For TaPtS4 (single layer), the film height depends on the biaxial strain in its plane. The aim is to find the setting that gives 2.731 Å within a tolerance of 0.008 Å, and PBE calculations in CP2K are used for this. Only a limited set of settings is available for the calculations, namely 0, +1.5, +3 and +4.5 %.

The search is begun at 0 %, where 2.842 Å is found. The first run is made at an extreme setting and yields a value that is too high. The remaining settings all lie on one side of it, so +1.5 % is chosen next. The result is 2.788 Å. Drawing a straight line through the two most recent results places the target at about +3.1 %. The calculation is carried out at +3 %, the setting closest to this, giving 2.732 Å. The result agrees with the target within the tolerance, so the search is stopped after three runs.